Among 13 bismuth-doped crystals, one is sought with a change in volume per atom of 3.58 %, within 0.10 %. Since each change in volume per atom must be calculated with MACE-MPA-0 in MACE, the candidates are taken one by one.

Values of the distance to the site's neighbours from earlier calculations are available for all candidates and are listed below.

| candidate | crystal structure | defect | mean distance to neighbours (Å) |
|---|---|---|---|
| Zr4Pt3RuSi4 | Pm | Bi-doped, cell of 24 atoms | 2.858 |
| Mg2InSbN4 | Pmn2_1 | Bi-doped, cell of 32 atoms | 2.346 |
| Ga3SbAs2 | P3m1 | Bi-doped, cell of 36 atoms | 2.702 |
| ZnS | R3m | Bi-doped, cell of 40 atoms | 2.589 |
| Cd4Se3S | P3m1 | Bi-doped, cell of 32 atoms | 2.821 |
| Ge7Sn | Pmm2 | Bi-doped, cell of 32 atoms | 2.709 |
| Hf2SiSnO8 | I-4m2 | Bi-doped, cell of 24 atoms | 2.202 |
| HfTiCN | P4/mmm | Bi-doped, cell of 32 atoms | 2.380 |
| Y2Si2O7 | C2/m | Bi-doped, cell of 33 atoms | 2.135 |
| InCdSbTe | R3m | Bi-doped, cell of 28 atoms | 2.921 |
| Ca3TeC | Pm-3m | Bi-doped, cell of 35 atoms | 3.531 |
| InGaZnO4 | R3m | Bi-doped, cell of 28 atoms | 2.292 |
| InP | rock salt | Bi-doped, cell of 32 atoms | 2.826 |

The choice is guided by earlier results for bismuth-doped crystals, which show that those with a larger distance to the site's neighbours mostly have a smaller change in volume per atom.

1. The calculation for Bi-doped ZnS, the first candidate, yields 1.98 %.
2. The value is below the target, which points to a smaller distance to the site's neighbours. Accordingly, Bi-doped Hf2SiSnO8 (distance to the site's neighbours 2.202 Å) is calculated and gives 3.64 %.

This crystal is therefore the one that was sought, and the search ends here.